Finding the share of O replaced by S that gives LiGaO2 (Pna2_1) the wanted lattice parameter b

At which share of O replaced by S does the lattice parameter b of LiGaO2 (Pna2_1) reach 7.49 Å, within 0.07 Å? To answer this I ran calculations with SevenNet-0 in SevenNet 0.13.0. Only the settings 0, 25, 75 and 100 % can be run, and no values in between.

The calculation at 100 %, the first of the series, gave 7.88 Å. With the extreme setting of the first run giving too high a result, every remaining candidate lay on a single side of it. Of these, 25 % was tried next, and the calculation returned 6.91 Å.

A linear estimate based on the last two runs gives about 70 %, so I took the nearest available setting, 75 %. It gave 7.51 Å. With this result the target is met within the tolerance, after three runs.

The following table summarises each run in turn, from first to last.

```
share replaced (%)  b (Å)
100                  7.88
25                   6.91
75                   7.51
```